Which of 10 point defects in crystals that contain oxygen has a substitution energy of 0.675 eV, within 0.100 eV? We calculate the substitution energy with PBEsol in Quantum ESPRESSO, one candidate at a time. For each candidate, the change in volume per atom is already known from previous calculations. The table collects these values.

```
candidate  crystal structure                      defect  change in volume (%)
Mn3Zn2O8              P6_3mc  Al-doped, cell of 26 atoms                -2.598
MnMoO4                  P2/c  In-doped, cell of 24 atoms                 2.332
Li2ZrWO6                  R3  Nb-doped, cell of 40 atoms                 0.674
Cu2O                   Pn-3m  Ni-doped, cell of 24 atoms                -1.101
IrO2                P4_2/mnm   N-doped, cell of 24 atoms                 0.021
AlCuO2                  R-3m  Cd-doped, cell of 28 atoms                 5.336
NaScO2              I4_1/amd  Zr-doped, cell of 32 atoms                 0.854
Ga3InO6                   R3  Ge-doped, cell of 40 atoms                 1.103
Mg2GeSnO6                 R3  In-doped, cell of 40 atoms                 2.901
Sr2HfSnO6               I4/m  Pb-doped, cell of 40 atoms                 1.211
```

Among point defects in crystals that contain oxygen, a larger change in volume per atom mostly goes with a higher substitution energy, as earlier results show. The search uses this relation to choose its candidates.

The first candidate is Pb-doped Sr2HfSnO6, and its substitution energy comes out as 2.958 eV. We are above the target and move to Ni-doped Cu2O, whose change in volume per atom of -1.101 % is smaller. This gives 0.521 eV. The value lies below the target. We therefore choose Nb-doped Li2ZrWO6, with a larger change in volume per atom of 0.674 %, and obtain 0.651 eV. This crystal matches the target 0.675 eV and ends the search after three runs.